The aim of this series is to determine at which biaxial strain in the (001) plane the mean nearest-neighbour distance of Cs2TeCl6 (Fm-3m) reaches 2.8215 Å, within 0.0004 Å. Calculations with r2SCAN in the unnamed code are used to answer this. The runs are restricted to -2, -1, 0, +1 and +2 %, and no other settings are available.

The initial run was made at +2 % and produced 2.8223 Å. It is established that stretching a crystal usually moves its atoms apart. Given that the value so far is too high, the next setting to examine is +1 %, and its result is 2.8213 Å. The result is within the tolerance, so no further runs are required. An interpolation between the runs indicates that a value of exactly 2.8215 Å corresponds to roughly +1.20 %.